This search aims to identify, among 8 crystals of space group P-4m2, one whose elastic constant C33 equals 75 GPa within 10 GPa. The elastic constant C33 of each candidate is computed individually with PET-OMat-S in UPET.

Earlier calculations provide the mean nearest-neighbour distance for every candidate. These values are given in the following table.

| candidate | mean nearest-neighbour distance (Å) |
|---|---|
| MgHgSe2 | 2.6412 |
| Fe3Co2Pt3 | 2.6242 |
| Pt2WMo5 | 2.5701 |
| Fe3Pd3Pt2 | 2.7096 |
| In3AgAs2Te2 | 2.7306 |
| TaSiC2 | 1.9664 |
| TiPt2Mo5 | 2.5646 |
| Ni2PCl | 2.2096 |

The choice of the next candidate is guided by earlier results for crystals of space group P-4m2, in which a larger mean nearest-neighbour distance is mostly accompanied by a lower elastic constant C33. For TiPt2Mo5, the first candidate, the result is 373 GPa. Because the result lies above the target, the choice falls on a crystal with a larger mean nearest-neighbour distance, namely In3AgAs2Te2 (2.7306 Å). The calculated value is 57 GPa. A linear estimate through the last two points indicates a mean nearest-neighbour distance of about 2.7211 Å for the target. The remaining candidate nearest to this is Fe3Pd3Pt2, at 2.7096 Å, which gives 201 GPa. The search was closed after three runs. The range in which the sought mean nearest-neighbour distance should lie, 2.7096 Å to 2.7306 Å, was inferred from the accumulated results and the guiding rule. No untried candidate falls within it. The closest result was 57 GPa, obtained for In3AgAs2Te2.